Among 16 crystals of two elements, one with a mean nearest-neighbour distance of 2.394 Å is sought, within 0.040 Å. The candidates are calculated one by one with SevenNet-0 in SevenNet 0.13.0.

The mean atomic mass is already known for each candidate. It is listed below.

| candidate | structure | mean atomic mass (u) |
|---|---|---|
| SnO2 | Pbca | 50.24 |
| GaSi | rock salt | 48.90 |
| MgPb | Pmma | 115.75 |
| Cd3Bi2 | Pn-3m | 151.04 |
| CdTe | NiAs type | 120.00 |
| Si4Ge | Cm | 36.99 |
| SiGe11 | Cm | 68.92 |
| Ag3Pt | Cu3Au type | 129.67 |
| Fe3Sn | Cu3Au type | 71.56 |
| Al3Mo | Cu3Au type | 44.22 |
| Na2Se | P6_3/mmc | 41.65 |
| SrS2 | I4/mcm | 50.58 |
| Hf5Cd | P-62m | 167.48 |
| Ge3N4 | Fd-3m | 39.13 |
| Ta3Cu5 | P-6m2 | 107.57 |
| ZnS | rock salt | 48.72 |

Candidates are chosen with one trend in mind. In earlier results for crystals of two elements, those with a higher mean atomic mass mostly show a larger mean nearest-neighbour distance.

Candidate one is Na2Se. Its calculated mean nearest-neighbour distance is 2.982 Å.

The value exceeds the target. The search moves to a lower mean atomic mass. Si4Ge has 36.99 u and gives 2.374 Å.

Si4Ge meets the target with 2.374 Å.